## Setting the density of states near the Fermi level of Hf3N2 (R-3m): a search over thickness of a film with (11-20) faces

Hf3N2 (R-3m): the thickness of a film with (11-20) faces is sought at which the density of states near the Fermi level equals 0.47 states/eV per atom within 0.01 states/eV per atom. Runs use PBE in VASP. The available settings are limited to 6.4, 8, 9.7 and 11.3 Å.

Starting at 6.4 Å, the calculation gives 0.72 states/eV per atom.

Run one sat at the edge of the available settings and came out too high. With one side left to search, 8 Å is next. Result: 0.62 states/eV per atom.

Right direction, too short a step. The next run, at 9.7 Å, gives 0.50 states/eV per atom.

Not far enough yet. Continuing in the same direction to 11.3 Å: 0.47 states/eV per atom.

The result lies within tolerance. Total: four runs.